Searching crystals of three elements for a target density

The target is a density of 6.5 g/cm³, within 0.3 g/cm³, and the candidates are 16 crystals of three elements. Calculations with PBEsol in SIESTA are run for one candidate after another.

Each candidate's mean atomic mass is already known. The table below lists these values.

```
candidate,mean atomic mass (u)
GaCu3O3 (R32),44.05
NbAlCo2 (P4/mmm),59.44
CaPd2Si2 (I4/mmm),61.82
AuPbO2 (P6_3/mmc),109.04
CdSe3C (R-3c),72.27
RbOs2O6 (Fd-3m),62.44
MgGeN2 (P3m1),31.24
Nb4CoSi (P4/mcc),76.44
Mn3Ni2Pt (Pmma),79.55
Ca3SeS2 (P-6m2),43.89
Nb2AlC (P6_3/mmc),56.20
Pd2PbO3 (Cmmm),78.01
ScNbGe4 (F222),71.40
Ca3AsP (Pm-3m),45.23
Ba3Te2Se (P-6m2),124.36
TiCrC (R3m),37.29
```

For crystals of three elements, earlier results indicate that the density is mostly higher where the mean atomic mass is higher. The search uses this to decide which candidate to try. The first crystal to be calculated is Nb4CoSi, and the result is 8.1 g/cm³. The result is above the target. The search therefore moves to a crystal with a lower mean atomic mass, NbAlCo2 (59.44 u), which gives 7.9 g/cm³. The last result exceeds the target, so Ca3SeS2 is calculated next, with a lower mean atomic mass of 43.89 u. It gives 3.1 g/cm³. The last two results, joined by a straight line, meet the target at a mean atomic mass of about 54.90 u. Of the remaining crystals, Nb2AlC (56.20 u) is closest. It gives 6.5 g/cm³. With 6.5 g/cm³, Nb2AlC meets the target, and no further candidates need to be calculated.